## Which of the crystals that contain aluminium reaches the wanted band gap

Among 14 crystals that contain aluminium, the one with a band gap of 7.06 eV, within 0.10 eV, was sought by calculating one candidate after another with r2SCAN+D3(BJ) in GPAW 26.7.0. The geometries were taken from an earlier relaxation with PBEsol.

Known values of the mean atomic mass for all candidates are collected in the following table.

\begin{tabular}{lrr}
\hline
candidate & structure & mean atomic mass (u) \\
\hline
AlGa3In2As6 & Cm & 76.3 \\
AlGa3InAs5 & Imm2 & 72.6 \\
Al6PN5 & Cm & 21.9 \\
AlGa3P4 & I-42m & 45.0 \\
GaAl3N4 & Cm & 25.8 \\
AlInCu2S4 & I-4 & 49.6 \\
AlSbP2 & P-4m2 & 52.7 \\
AlSb & zinc blende & 74.4 \\
BaAlGeH & P3m1 & 59.5 \\
Al2InSb3 & I-4m2 & 89.0 \\
Al3AsP2 & C222\_1 & 36.3 \\
Al2O3 & R-3c & 20.4 \\
GaAlP2 & Cm & 39.7 \\
Al2GaAs2P & P3m1 & 50.8 \\
\hline
\end{tabular}

Since earlier results for crystals that contain aluminium mostly pair a higher mean atomic mass with a smaller band gap, candidates were chosen with this in mind. Starting with AlInCu2S4, the calculation yields 1.22 eV. As the result falls short of the target, Al2O3, with a lower mean atomic mass of 20.4 u, is calculated next and gives 7.06 eV. The value is close enough to 7.06 eV to identify this crystal as the one sought, after two runs.